# Which of the crystals of space group R-3 has the wanted maximum zone-centre phonon frequency without LO shift

Which of 10 crystals of space group R-3 has a maximum zone-centre phonon frequency without LO shift of 578.0 cm⁻¹, within 20.0 cm⁻¹? I calculated the maximum zone-centre phonon frequency without LO shift for one candidate at a time, using SevenNet-l3i5 in SevenNet 0.13.0. Earlier calculations already give the bulk modulus of every candidate. They are listed below.

| candidate | bulk modulus (GPa) |
|---|---|
| Y2CdSiO6 | 128.8 |
| LiNbS3 | 35.7 |
| Li2NbBiO6 | 120.8 |
| VMnB2O6 | 123.4 |
| Li2NbSbO6 | 142.9 |
| Li2NbAsO6 | 164.2 |
| Al3GaSe6 | 51.5 |
| La2LuAlO6 | 159.0 |
| Lu4Ti3O12 | 158.9 |
| La2HgSnO6 | 85.4 |

In earlier results for crystals of space group R-3, the maximum zone-centre phonon frequency without LO shift was mostly higher where the bulk modulus was higher. I took this as the guide for the search.

I started with Y2CdSiO6. Its maximum zone-centre phonon frequency without LO shift comes out as 692.4 cm⁻¹. Too high. I moved to a lower bulk modulus with Li2NbBiO6 (120.8 GPa), which gives 723.6 cm⁻¹. Against the rule of thumb, Li2NbBiO6 moved the value away from the target. The bulk modulus evidently does not decide alone. I continued from there. Since the value is too high, the next choice is La2HgSnO6, whose bulk modulus is lower at 85.4 GPa. The result is 565.8 cm⁻¹. The target is met by La2HgSnO6, with 565.8 cm⁻¹, after three runs in total.